It is to be determined at which pressure the elastic constant C12 of LiBr (rock salt) reaches 33.4 GPa, within 1.0 GPa. This is answered by calculations with PBEsol in VASP. Only the settings 0, 5, 10 and 15 GPa are available for runs.

At 0 GPa, a value of 16.9 GPa is obtained in the first run. Because the first run was placed at the end of the available range and its value was too low, the search is restricted to the settings on one side. The next run uses 5 GPa, and 25.8 GPa is obtained. A straight line through the last two runs reaches the target at about 9.3 GPa. The nearest available setting, 10 GPa, is used next and gives 34.0 GPa. This result is accepted as within the tolerance, and the search is concluded.

The runs are summarized in the following table in chronological order.

| pressure (GPa) | C12 (GPa) |
|---|---|
| 0 | 16.9 |
| 5 | 25.8 |
| 10 | 34.0 |